Sought: the biaxial strain in the (0001) plane that gives Al2GaInN4 (P3m1) a density of 5.01 g/cm³, within 0.01 g/cm³. All runs were made with PBE in VASP. No settings other than -2, -1, 0, +1 and +2 % were considered in the calculations.

The first run, at -1 %, gives 5.09 g/cm³. The next run used 0 %, which gave 5.01 g/cm³. This setting was chosen on the side indicated by physics, since stretching a crystal usually lowers its density and the preceding value was too high. The target 5.01 g/cm³ is thereby reached within the tolerance, and no further runs were made.